In this exercise we search among 13 crystals of space group C2/m for one whose mean nearest-neighbour distance is 2.3047 Å within 0.0200 Å. Each candidate is calculated in turn with r2SCAN+D3(BJ) in VASP.

Before any calculation, the mean atomic mass of all candidates is known. It is listed below.

| candidate | mean atomic mass (u) |
|---|---|
| AlTe | 77 |
| TaPt2Se6 | 116 |
| InCuBr4 | 83 |
| GaSbTeSe2 | 95 |
| TaPt2S6 | 85 |
| HfTiSe3S | 83 |
| AlCl3 | 33 |
| ScB3N4 | 17 |
| InSe | 97 |
| TaPt2Te6 | 149 |
| PdBi2 | 175 |
| AsPTe3 | 98 |
| Ga3Te2S | 83 |

Earlier results give a useful hint here. For crystals of space group C2/m, a higher mean atomic mass mostly goes together with a larger mean nearest-neighbour distance, so we can use the mean atomic mass of each candidate to guide the choice. Beginning with AsPTe3, we find 2.6459 Å. The value lies above the target, so the next candidate should have a lower mean atomic mass. We take AlCl3, with 33 u, and obtain 2.3169 Å. We have therefore found the crystal we were looking for, after two runs in total.